## Finding the biaxial strain in the (110) plane that gives Au2Pb (cubic Laves) a chosen density

Target: a density of 15.465 g/cm³ ± 0.030 g/cm³ for Au2Pb (cubic Laves). Setting varied: biaxial strain in the (110) plane. Method: WC, run in GPAW. The accessible settings are limited to 0, +1.2, +2.4 and +3.6 %.

The search starts at 0 %, which gives 15.625 g/cm³. So far the value is too high, and stretching a crystal usually lowers its density. Hence the next run uses +2.4 %. Result: 15.316 g/cm³. By a straight line through the last two points, the target lies at about +1.2 %. +1.2 % is nearest and gives 15.463 g/cm³. The result is close enough to 15.465 g/cm³, and the search is complete after three runs.